To find the pressure at which Ta2O5 (C2/c) has a minimum direct gap of 3.919 eV (within 0.005 eV), I ran a series of r2SCAN+rVV10 calculations with VASP 6.6.1. The geometries used here come from an earlier relaxation with r2SCAN. We can run the calculation at 0, 2, 4 and 6 GPa and at no other setting.

The first run, at 0 GPa, gives 3.788 eV. The first run used the setting at the very end of the range, and its result was too low, so the search continued with the settings on the only side left, beginning with 4 GPa. It gave 3.904 eV.

The direction was right, but the step was too small. Going further, to 6 GPa, yields 3.929 eV. No available setting hits the target. The neighbouring settings 4 GPa and 6 GPa bracket 3.919 eV, yet both miss it by more than the tolerance, with 6 GPa coming closest at 3.929 eV. Interpolating linearly between them puts the target at roughly 5.2 GPa.